This entry records a search for the biaxial strain in the (100) plane at which TaFePb2O6 (P4/mmm) attains a density of 9.097 g/cm³ to within 0.020 g/cm³, using MACE-MPA-0 in MACE. For this question the available runs cover -2, -1, 0, +1 and +2 % only.

The first run, at 0 %, gives 9.342 g/cm³. So far the result is too high. It is known that stretching a crystal usually lowers its density, so +1 % is the natural next step, and it gives 9.223 g/cm³. Taking a straight line through the previous two runs, the target falls at about +2.1 %, and the closest setting that can be used, +2 %, produces 9.101 g/cm³. The result lies within the allowed deviation from the target, so the search ends after three runs.